Sr3Hf2SnO9 (P4/mmm): finding the pressure that gives the wanted band gap

At which pressure does the band gap of Sr3Hf2SnO9 (P4/mmm) reach 3.08 eV, within 0.02 eV? I answered this with PBE calculations in SIESTA 5.4.2. Before these calculations, the structures had been relaxed with r2SCAN. The only settings available for runs are 0, 2.5, 5 and 7.5 GPa.

First run: 0 GPa, result 2.92 eV.
The next run uses 2.5 GPa and gives 3.08 eV. I chose it because the first run, made at the extreme setting, gave a result that was too low, so only settings on one side were left.
That is close enough to 3.08 eV, so I ended the search here.